**Volume per atom of VC (rock salt) versus biaxial strain in the (001) plane: search for a target value**

Target: a volume per atom of 8.82 Å³ for VC (rock salt), within 0.03 Å³. The biaxial strain in the (001) plane is varied, and each run is calculated with r2SCAN in GPAW. Only the settings -2, -1, 0, +1 and +2 % are accessible to the calculations.

The run at 0 % comes first and gives 8.96 Å³.

As the value is too high and stretching a crystal usually gives it more volume, the next run uses -1 %. The result is 8.83 Å³.

This lies within the tolerance, and the search is complete.